## Finding a crystal with a chosen elastic constant C13 among crystals of space group P3m1 that contain nitrogen

Which of 11 crystals of space group P3m1 that contain nitrogen has an elastic constant C13 of 66 GPa, within 7 GPa? We calculate the elastic constant C13 with MACE-MPA-0 in MACE, one candidate at a time.

For each candidate, the formation energy is already known from earlier calculations. The values are collected in the following table.

```
candidate   formation energy (eV/atom)
Al2BN3                         -1.0716
Ga2AsN                         -0.1431
Al3Ga2BN6                      -0.9174
Ta3Nb3CN2                      -0.7510
TiCr3Mo4N8                     -0.5584
AlGa3SbN3                      -0.5031
ZrNb2WN4                       -0.9936
Al2Ga3InN6                     -0.6905
Al6AsP2N3                      -0.7487
TiNbVN3                        -1.2561
MgGeN2                         -0.4471
```

Among crystals of space group P3m1 that contain nitrogen, a higher formation energy usually goes with a lower elastic constant C13, according to earlier results. This helps us decide which candidate to try next. The first candidate is ZrNb2WN4, and its elastic constant C13 comes out at 220 GPa. The result is above the target. We therefore move to a higher formation energy and try MgGeN2 (-0.4471 eV/atom), which gives 69 GPa. This crystal matches the target of 66 GPa, so the search ends after two runs.